Target: a band gap of 1.18 eV for Al2AsP (R3m), to within 0.01 eV. Variable: biaxial strain in the (0001) plane. Calculations: PBEsol, VASP. Calculations are available only at -1, -0.5, 0, +0.5 and +1 %.

The first run, at -0.5 %, gives 1.21 eV. This is too high. The direction of the dependence is not yet known, so a second run is made at 0 %. It gives 1.25 eV. By a linear estimate from the two latest runs, the target lies at about -0.88 %. The run is made at -1 %, the nearest possible setting, and gives 1.16 eV. The target 1.18 eV lies between the results for -1 % and -0.5 %, which are adjacent settings. Neither is within the tolerance. Of the two, -1 % is closer (1.16 eV). A straight line between them gives about -0.80 % for the target.

All runs described above are listed below in the order in which they were carried out.

```
strain (%)  band gap (eV)
-0.5                 1.21
0                    1.25
-1                   1.16
```